The question addressed here is what biaxial strain in the (001) plane gives SnSiO4 (Pmn2_1) a minimum direct gap of 1.615 eV, within 0.030 eV. It is answered by a sequence of PBE calculations in GPAW. Calculations are available only at the following settings: -2.4, -1.2, 0, +1.2 and +2.4 %.

The search begins at 0 %, where the result is 1.744 eV. As the result exceeds the target and the direction of change is not yet known, a further run follows at +2.4 %, giving 1.456 eV.

The straight line defined by the last two runs meets the target at approximately +1.1 %. The next run is therefore made at +1.2 %, the nearest available setting, giving 1.603 eV. This is close enough to the target of 1.615 eV to satisfy the tolerance. The search therefore ends, having required three runs.